### Required biaxial strain in the (001) plane for a given volume per atom of C (diamond)

I need the biaxial strain in the (001) plane at which C (diamond) has a volume per atom of 5.54 Å³, with a tolerance of 0.01 Å³. To find it I ran r2SCAN calculations in the unnamed plane-wave code at several settings. Only the following settings can be run: -1.5, -1, -0.5 and 0 %.

My first setting was 0 %, which gives 5.64 Å³.

The value so far is too high. Since stretching a crystal usually gives it more volume, I moved to -0.5 %, which gave 5.59 Å³.

A straight line through the last two runs reaches the target at about -1.00 %. The nearest available setting is -1 %, which gives 5.54 Å³.

This value is acceptable, and I stopped the search.

I list the runs here in the sequence in which I carried them out.

| strain (%) | volume per atom (Å³) |
|---|---|
| 0 | 5.64 |
| -0.5 | 5.59 |
| -1 | 5.54 |